The aim is to find the pressure at which BaIBr (half-Heusler) has a density of 5.5 g/cm³, to within 0.1 g/cm³. I use MACE-MPA-0+D3(BJ) in MACE. I can run calculations only at the following settings: 0, 2, 4 and 8 GPa.

Starting at 0 GPa, I get 4.5 g/cm³. Result so far: too low. It is known that pressure raises the density, which points to 2 GPa. That run gives 4.8 g/cm³.

Fitting a straight line to the last two runs, I expect the target near 6.7 GPa. The run at 8 GPa, the nearest option, gives 5.5 g/cm³. That is within the tolerance, so the search ends here.